For MnGa2O4 (spinel), find the strain along [110] under uniaxial stress that gives a uniaxial stress of 4.88 GPa, to within 0.50 GPa. You compute each setting with PBEsol in VASP 6.6.1. Only the settings -3, -1.5, +1.5 and +3 % are available for runs.

You start at −3 % and obtain −5.64 GPa. The current value is too low. From physics we know that more stretching needs more tensile stress, so −1.5 % is the sensible next choice. It yields −2.73 GPa. From a linear estimate, the target lies at about +2.4 %. You run the nearest setting, +3 %, which gives 5.10 GPa. With this result the search is complete.